The aim was to find the pressure for which the mean nearest-neighbour distance of Al6Co2Pt (P4/mmm) equals 2.4528 Å within 0.0030 Å. All runs used PBE in VASP. Calculations are available only at the following settings: 0, 2, 4, 6 and 8 GPa.

We began at 0 GPa, which yields 2.4781 Å. It is known that pressure usually brings the atoms closer together. As the value so far was too high, the search moved to 2 GPa, where the result was 2.4643 Å. A straight line through the last two runs reaches the target at about 3.7 GPa. The nearest available setting, 4 GPa, gives 2.4514 Å. This agrees with the target of 2.4528 Å within the tolerance, and the search ends after three runs.